The electron affinity of films with (110) faces: finding a match to a target

One at a time, 11 films with (110) faces are calculated with PBEsol in VASP until one has an electron affinity of 3.64 eV, within 0.08 eV. Known values of band gap from earlier calculations:

| candidate | crystal structure | film | band gap (eV) |
|---|---|---|---|
| HgTe(110) | zinc blende | 9.3 Å | 0.62 |
| NaAgCl2(110) | P4/mmm | 8.3 Å | 1.36 |
| PbCl2(110) | fluorite | 12.2 Å | 3.19 |
| BAs(110) | zinc blende | 10.1 Å | 0.30 |
| BeSnP2(110) | I-42d | 5.7 Å | 0.16 |
| HfPtGe(110) | half-Heusler | 4.3 Å | 0.20 |
| Cs2SnCl6(110) | Fm-3m | 14.6 Å | 2.64 |
| ScAl2InN4(110) | Imma | 10.8 Å | 1.48 |
| Rb4HCl3(110) | P4/mmm | 16.1 Å | 2.98 |
| Ca2Ti2MnO8(110) | C2/m | 10.4 Å | 1.76 |
| Ga3Sb2As(110) | Cmc2_1 | 12.4 Å | 0.78 |

Earlier results for films with (110) faces show that those with a larger band gap mostly have lower values of electron affinity. This guides the choice.

The first result, for HgTe(110), is 4.27 eV.

This is more than the target, which points toward a larger band gap. NaAgCl2(110), with 1.36 eV, gives 3.68 eV.

That meets the target of 3.64 eV, and the search stops after two runs.